We are given 10 crystals of space group P3m1 and wish to find one whose transverse speed of sound lies within 0.08 km/s of 2.44 km/s. The transverse speed of sound is computed for a single candidate at a time, with PET-OMat-S in UPET. For every candidate the mean atomic mass is known beforehand, as listed here.

| candidate | mean atomic mass (u) |
|---|---|
| Al6PN5 | 21.9 |
| Al3CoNiRu | 49.9 |
| MgSnN2 | 42.8 |
| Ga3InP4 | 56.0 |
| GeSn2Pb3 | 155.3 |
| NiCuRh | 75.0 |
| Ge15Pb | 81.0 |
| Ni2Ru2SiGe | 70.0 |
| Cd4Se3S | 89.8 |
| Mg3Zn2CdS6 | 42.4 |

In earlier results for crystals of space group P3m1, those with a higher mean atomic mass have mostly had a lower transverse speed of sound, so we choose candidates with this in mind.

We begin with Cd4Se3S, and its transverse speed of sound is found to be 1.74 km/s. Too low, so a lower mean atomic mass is wanted. We take Ni2Ru2SiGe (70.0 u), which yields 2.49 km/s. So this is the crystal we were seeking, and no further candidates need be examined.